Goal: a Young's modulus of 64 GPa, within 8 GPa. Candidates: 8 crystals of space group Imma. Method: r2SCAN in the unnamed code, one candidate per run.

From earlier calculations, the formation energy of each candidate is known:

```
candidate  formation energy (eV/atom)
GaInCdO4                      -1.7616
ZnAlInO4                      -2.2548
Ca3GeS                        -1.2737
SnSeS                         -0.4636
ScZnAlO4                      -2.9933
ZnAlGaO4                      -2.4472
La2ZrHfO7                     -3.8269
YAlO3                         -3.6227
```

Earlier results for crystals of space group Imma show that a higher formation energy mostly goes with a lower Young's modulus. This guides the choice. The first candidate is ZnAlGaO4. Its Young's modulus comes out at 253 GPa. Above the target. Next candidate: SnSeS, with a higher formation energy of -0.4636 eV/atom. Result: 65 GPa. This crystal meets the target of 64 GPa. The search ends after two runs.